## How to search films with (010) faces for a target ionisation energy

We have 12 films with (010) faces, and we want to find one with an ionisation energy of 9.7 eV, within 0.1 eV. The ionisation energy is calculated with HSE06@PBE in GPAW 26.7.0, one candidate at a time. The crystal structures used here were relaxed beforehand with a different method, r2SCAN. Here are the candidates together with their band gaps, taken from earlier calculations.

| candidate | crystal structure | film | band gap (eV) |
|---|---|---|---|
| Zn5HgTe6(010) | Cm | 6.5 Å | 2.2 |
| CaF2(010) | Pmc2_1 | 8.3 Å | 8.0 |
| ZrHfO4(010) | Pmmn | 3.6 Å | 5.5 |
| NaHO(010) | P2_1/m | 6.7 Å | 4.3 |
| LaCO(010) | C2/m | 4.0 Å | 5.0 |
| AlGa2As3(010) | Cmc2_1 | 6.9 Å | 2.1 |
| HfO2(010) | Pca2_1 | 10.0 Å | 5.4 |
| Cd2HgTe2S(010) | Imm2 | 4.5 Å | 1.9 |
| Al2GaAs3(010) | Imm2 | 6.1 Å | 1.0 |
| Al4SbAs3(010) | Cm | 10.3 Å | 1.3 |
| PbSnS2(010) | Amm2 | 6.1 Å | 1.3 |
| TaNbO5(010) | P2_1/m | 3.8 Å | 4.7 |

Earlier results for films with (010) faces show that those with a larger band gap mostly have a higher ionisation energy as well. We can use this to guide our choice among the candidates.

First we take TaNbO5(010), for which the ionisation energy is 7.9 eV. Too low, so next comes CaF2(010) with a larger band gap of 8.0 eV, giving 9.7 eV. This matches the target of 9.7 eV, so this crystal is the one we were looking for. The search took two runs.